Given 12 crystals that contain strontium, we look for one whose Young's modulus equals 93.56 GPa within 6.00 GPa, calculating candidates one by one with PET-OMAD-S in UPET. For each candidate, the volume per atom from earlier calculations is:

```
candidate          structure  volume per atom (Å³)
SrPd2Si2              I4/mmm                  18.1
SrFe2P2               I4/mmm                  15.8
SrTaO3      cubic perovskite                  13.0
Sr2CaO3                P-3m1                  15.7
BaSrMo2O8                I-4                  15.4
Sr3CaF8                Pm-3m                  15.2
SrSi2Sn2               P-3m1                  25.6
SrWS4                 I4_1/a                  25.1
SrCd2Ge2              I4/mmm                  23.2
BaSrCa2Sn2            Pmn2_1                  35.1
SrTiB4C4                P4/m                   9.6
SrCu2O2             I4_1/amd                  14.2
```

Among crystals that contain strontium, a larger volume per atom mostly goes with a lower Young's modulus, according to earlier results. The search uses this rule. A first calculation, for BaSrMo2O8, yields a Young's modulus of 72.73 GPa. The result is below target, so a smaller volume per atom is called for. SrTaO3 has 13.0 Å³ and comes out at 195.91 GPa. A linear estimate based on the last two runs points to a volume per atom of about 15.0 Å³. Sr3CaF8, at 15.2 Å³, is the nearest remaining choice and gives 95.08 GPa. Since this agrees with the target 93.56 GPa, the crystal sought has been found.